**Setting the volume per atom of ScInCu2O4 (C2/m) by varying the strain along [001] under uniaxial stress**

We seek the strain along [001] under uniaxial stress at which ScInCu2O4 (C2/m) has a volume per atom of 13.26 Å³. A deviation of 0.01 Å³ is accepted. The volume per atom is calculated with PBEsol, using VASP 6.6.1. The choice of setting is limited. A run can be made at 0, +1, +2 and +3 % only.

The search starts at 0 %, which gives 13.19 Å³. The current value is too low. We recall that stretching a crystal usually gives it more volume. This points to +1 % as the next setting, and the calculation gives 13.26 Å³. The target of 13.26 Å³ is thus met. The search required two runs.